Target: an effective hole mass of 1.47 mₑ ± 0.05 mₑ, sought among 12 crystals of three elements. Each candidate is a separate mTASK calculation in VASP. Geometry relaxation was done separately with HSE06, and the resulting structures were used as they stood.

For each candidate, the band gap is already known from earlier calculations and is given here.

```json
[
  {"candidate": "Ag2SiTe3 (Cmc2_1)", "band gap (eV)": 1.38},
  {"candidate": "Zn2SiO4 (Cmmm)", "band gap (eV)": 3.60},
  {"candidate": "LiScO2 (R-3m)", "band gap (eV)": 6.03},
  {"candidate": "CdSiP2 (I-42d)", "band gap (eV)": 2.35},
  {"candidate": "Ba3SnO4 (Amm2)", "band gap (eV)": 3.23},
  {"candidate": "TaAgO3 (cubic perovskite)", "band gap (eV)": 3.03},
  {"candidate": "Hf2CN4 (P-3m1)", "band gap (eV)": 3.39},
  {"candidate": "SnSiO4 (P321)", "band gap (eV)": 4.30},
  {"candidate": "Sc2AlN3 (I4/mmm)", "band gap (eV)": 1.20},
  {"candidate": "ScAuO2 (R-3m)", "band gap (eV)": 2.76},
  {"candidate": "CdSnO3 (R3c)", "band gap (eV)": 2.41},
  {"candidate": "ScAgO2 (R-3m)", "band gap (eV)": 3.10}
]
```

The choice was guided by earlier results for crystals of three elements: where the band gap is larger, the effective hole mass is mostly larger as well. A first calculation for Ag2SiTe3 returns 0.53 mₑ. To bring the value up, a candidate with a larger band gap is needed. Zn2SiO4, whose band gap is 3.60 eV, gives 0.81 mₑ. As the result falls short of the target, the next candidate has a larger band gap. SnSiO4 (4.30 eV) yields 1.46 mₑ. This crystal is therefore the one sought, and the search ends here.